The question for LaLuO3 (Pnma) is at which share of La replaced by Y its volume per atom reaches 13.31 Å³, within 0.06 Å³. I am answering it with PBEsol calculations in VASP 6.6.1. Runs are possible only at 0, 25, 50, 75 and 100 %, so the answer has to come from these settings.

At 50 % I get 13.86 Å³. That is too high, but from one run I cannot yet say which way the setting should change. A second run at 75 % gives 13.56 Å³. On a linear estimate through the last two runs, the target lies at about 96 %. I used 100 %, the nearest available, and obtained 13.31 Å³. With that, the target of 13.31 Å³ is met within the tolerance, after three runs in total.